Using PBE0@PBE in GPAW 26.7.0, we calculate the minimum direct gap of MoSe2 (P6_3/mmc) at several settings of the number of layers, looking for the one that gives 2.738 eV within 0.006 eV. The structures used here were relaxed beforehand with PBE+D3(BJ), another method. Runs are available at 1, 2, 3 and 5 layers and at no other settings.

Our starting point is 3 layers, which gives 2.757 eV. That is too high. With one run we cannot yet tell which way to go, so we try 2 layers next and get 2.791 eV. The last step went the wrong way, so we go to the other side, to 5 layers. This gives 2.737 eV. We are now close enough to the target of 2.738 eV, and the search is complete after three runs.

The runs described so far are summarised below, in the order in which they were done.

```
layers  minimum direct gap (eV)
3                         2.757
2                         2.791
5                         2.737
```